We have 13 oxygen vacancies in crystals that contain oxygen and want one whose defect formation energy is 6.2 eV, plus or minus 0.2 eV. One candidate at a time, we calculate it with PBEsol in Quantum ESPRESSO 7.5.

From earlier calculations, we already know the maximum shift of a host atom of each candidate:

\begin{tabular}{lrrr}
\hline
candidate & crystal structure & defect & max. shift of a host atom (Å) \\
\hline
MgZn2O3 & Imm2 & O vacancy (site 1 of 3), +1\% biaxial strain in the (100) plane, cell of 29 atoms & 0.2 \\
LaAs3O9 & C222\_1 & O vacancy (site 1 of 5), cell of 25 atoms & 0.6 \\
Mg2Ti3O8 & P6\_3mc & O vacancy (next to 1 Mg and 3 Ti), cell of 25 atoms & 0.1 \\
Mg3ZnO4 & R-3m & O vacancy (next to 3 Mg and 3 Zn), cell of 31 atoms & 0.1 \\
La5YO9 & P3m1 & O vacancy (site 2 of 9), cell of 44 atoms & 0.1 \\
TiNbPb2O6 & P4/mmm & O vacancy (next to 2 Nb), cell of 29 atoms & 0.2 \\
TiSi3O8 & Cmmm & O vacancy (site 2 of 3), cell of 23 atoms & 0.3 \\
SrTi2PbO6 & Amm2 & O vacancy (site 2 of 4), cell of 29 atoms & 0.2 \\
CaMgO2 & R-3m & O vacancy, cell of 27 atoms & 0.0 \\
K3Ta2NbO9 & P4/mmm & O vacancy (site 2 of 4), cell of 29 atoms & 0.2 \\
AlGa2InO6 & Cm & O vacancy (next to 1 Ga and 2 In), cell of 29 atoms & 0.4 \\
LiAlO2 & P4\_12\_12 & O vacancy, cell of 31 atoms & 0.3 \\
SiGeO4 & Cmmm & O vacancy (next to 1 Ge and 2 Si), +2\% biaxial strain in the (001) plane, cell of 23 atoms & 0.7 \\
\hline
\end{tabular}

We can lean on what is known for oxygen vacancies in crystals that contain oxygen. There, those with a larger maximum shift of a host atom have mostly shown a lower defect formation energy, and this guides the choice. So we try the O vacancy in SiGeO4 first, and the defect formation energy is 4.7 eV. Since that's too low, we look for a smaller maximum shift of a host atom. For the O vacancy in LaAs3O9 the maximum shift of a host atom is 0.6 Å, and the result is 2.2 eV. The rule of thumb doesn't hold for the O vacancy in LaAs3O9: the result got further from the target, so other things matter besides the maximum shift of a host atom. Since that's too low, we look for a smaller maximum shift of a host atom. For the O vacancy in Mg2Ti3O8 the maximum shift of a host atom is 0.1 Å, and the result is 6.3 eV. So this crystal is the match, and the search ends after three runs.